### Finding the wanted Young's modulus among elemental crystals

This exercise looks for a Young's modulus of 336 GPa, within 20 GPa, among 8 elemental crystals. Candidates are run one after the other with SCAN in VASP 6.6.1.

Earlier calculations give the volume per atom for every candidate. These values are collected in the following table.

```json
[
  {"candidate": "Ta", "structure": "bcc", "volume per atom (Å³)": 17.5},
  {"candidate": "Ir", "structure": "fcc", "volume per atom (Å³)": 13.6},
  {"candidate": "Mo", "structure": "bcc", "volume per atom (Å³)": 15.6},
  {"candidate": "Ag", "structure": "bcc", "volume per atom (Å³)": 17.1},
  {"candidate": "Si", "structure": "P6_3/mmc", "volume per atom (Å³)": 20.0},
  {"candidate": "Fe", "structure": "fcc", "volume per atom (Å³)": 9.8},
  {"candidate": "Zr", "structure": "fcc", "volume per atom (Å³)": 23.2},
  {"candidate": "Au", "structure": "fcc", "volume per atom (Å³)": 17.1}
]
```

Among elemental crystals, a larger volume per atom has mostly gone with a lower Young's modulus in earlier results. The search uses this to choose candidates.

The first candidate is Ta. Its Young's modulus comes out as 167 GPa. This is too low, so the next candidate has a smaller volume per atom: Ir, with 13.6 Å³. It gives 665 GPa. Drawing a straight line through the last two results gives a volume per atom of about 16.2 Å³ for the target. Next, then, is Mo (15.6 Å³), with 336 GPa. This crystal is the one that was looked for, and the search ends.